AlCuO2 (P6_3/mmc): solving for the biaxial strain in the (0001) plane at a given volume per atom

Question: at which biaxial strain in the (0001) plane does the volume per atom of AlCuO2 (P6_3/mmc) reach 10.027 Å³, within 0.030 Å³? We answer it with calculations using PBE in the unnamed plane-wave code. The available settings are -3.6, -2.4, -1.2 and 0 %. There are no runs at any other setting.

At -3.6 %, the result is 9.627 Å³. The value so far is too low. Since stretching a crystal usually gives it more volume, the next setting to try is -2.4 %, on the side that this points to. It gives 9.833 Å³. A straight line through the last two runs reaches the target at about -1.3 %. The nearest available setting is -1.2 %, which gives 10.039 Å³. This lies within the tolerance of the target, and the search is done.